At which biaxial strain in the (110) plane does the density of Sr2HfRuO6 (P4/mmm) come to 7.00 g/cm³, within 0.03 g/cm³? This is answered with calculations using SevenNet-l3i5 in SevenNet. The choice is limited to -3, -1.5, 0, +1.5 and +3 %, because runs were possible only at these settings.

At 0 %, the first calculation gives 6.85 g/cm³. Up to this point the value was too low. It is known that stretching a crystal usually lowers its density, so the search moved to -3 % and obtained 7.14 g/cm³.

A linear estimate based on the last two runs points to about -1.6 %. We therefore run at -1.5 %, the closest available setting, and obtain 6.99 g/cm³. The difference from the target is within the tolerance, and the search was complete after three runs.

The following table gives every run from this section in the order of calculation.

\begin{tabular}{lr}
\hline
strain (\%) & density (g/cm³) \\
\hline
0 & 6.85 \\
-3 & 7.14 \\
-1.5 & 6.99 \\
\hline
\end{tabular}